What biaxial strain in the (010) plane gives Si2GeO6 (C2) an in-plane stress of 1.540 GPa, within 0.200 GPa? PBE calculations in the unnamed plane-wave code provide the answer. The choice is limited to -1.6, -0.8, +0.8 and +1.6 %, since runs are possible only there.

A first run at -1.6 % yields -1.707 GPa. So far the result is too low, and more stretching needs more tensile stress. The search therefore continues with -0.8 %, giving -0.838 GPa.

A straight line through the last two runs reaches the target at about +1.39 %. The nearest available setting, +1.6 %, gives 1.590 GPa. The result is within the tolerance, and no further run is needed.